The question for Te (P3_121) is this: at which share of Te replaced by Se does its band gap come to 1.05 eV, within 0.05 eV? Calculations with LAK in VASP will tell us. The starting point for these calculations was a set of structures already relaxed with PBE. We should keep in mind that runs are possible only at 0, 33.3, 66.7, 83.3 and 100 %.

At 100 %, the first calculation gives a value of 1.38 eV. A value that is too high at an end of the range tells us which way to go, since settings exist on one side only. The next step is 83.3 %, and this run gives 1.02 eV. The result therefore lies close enough to the target of 1.05 eV, and we stop after two runs.